Determination of the biaxial strain in the (001) plane at which Si7Ge (P-43m) attains a given volume per atom

For Si7Ge (P-43m), the volume per atom depends on the biaxial strain in the (001) plane. The aim is to find the setting that gives 19.846 Å³ within a tolerance of 0.030 Å³, and LDA calculations in GPAW are used for this. Calculations can be carried out at the following settings only: -2.25, -1.5, -0.75 and 0 %.

The first run, at 0 %, gives 20.033 Å³. It is known that stretching a crystal usually gives it more volume. With the current value too high, the setting is therefore moved to −1.5 %, and 19.675 Å³ is obtained. If the last two points are joined by a straight line, the target is met at roughly −0.78 %. At −0.75 %, the nearest setting that can be used, the result is 19.859 Å³. This is within the tolerance, and the search is ended.